So here's the problem: of 9 crystals that contain ruthenium, which one has a density of 9.3 g/cm³, to within 0.1 g/cm³? We'll compute the density one candidate at a time, with MACE-MPA-0 in MACE. Here's the mean atomic mass of each candidate, known before we start.

```
candidate     structure  mean atomic mass (u)
Sr3Ru2SnO9       P4/mmm                  48.5
Al5Ni2IrRu2        P4mm                  64.7
AlCu2Ru           F-43m                  63.8
TaNbRu3W           P4mm                 126.8
TiRu3O8            C2/m                  39.9
Ni5Ru2Si2Ge2       P3m1                  63.4
MnRu2Si         Heusler                  71.3
ZrRuPb2O6          I4mm                  70.3
Co3PdRuSi10        Imm2                  44.3
```

Earlier results for crystals that contain ruthenium show that those with a higher mean atomic mass mostly have a higher density. That gives us a way to choose the next candidate.

1. First we calculate Al5Ni2IrRu2. The result is 8.3 g/cm³.
2. We're under the target, so the next candidate should have a higher mean atomic mass. MnRu2Si has 71.3 u, and it comes out at 9.1 g/cm³.
3. The value is below the target, so we move to TaNbRu3W, with its higher mean atomic mass of 126.8 u. It gives 13.4 g/cm³.

Think of it as an interval on the number line, from 71.3 u to 126.8 u. That's where the mean atomic mass ought to be, given the results and the rule behind the search. Every untried candidate lies outside it. The nearest point we actually reached is MnRu2Si, at 9.1 g/cm³, so the search ends there.